Minimum direct gap of Pb4Se3S (P4/mmm) as a function of strain along [001] under uniaxial stress

Calculations with PBE in GPAW are used to find the strain along [001] under uniaxial stress at which Pb4Se3S (P4/mmm) attains a minimum direct gap of 0.242 eV, to within 0.009 eV. Calculations are available only at the settings -4.5, -3, -1.5 and 0 %.

A first calculation at 0 % yields 0.338 eV. The value from the first run, made at the end of the available range, is too high. The search accordingly moves to the settings that remain on one side, beginning with -1.5 %, which gives 0.301 eV. The last two runs, joined by a straight line, point to roughly -3.9 %. At -4.5 %, the closest setting that can be used, the result is 0.149 eV. By a linear estimate through the last two points, the target lies at about -2.7 %. The next run therefore uses -3 % and gives 0.237 eV. With the result inside the tolerance, the search is complete after four runs.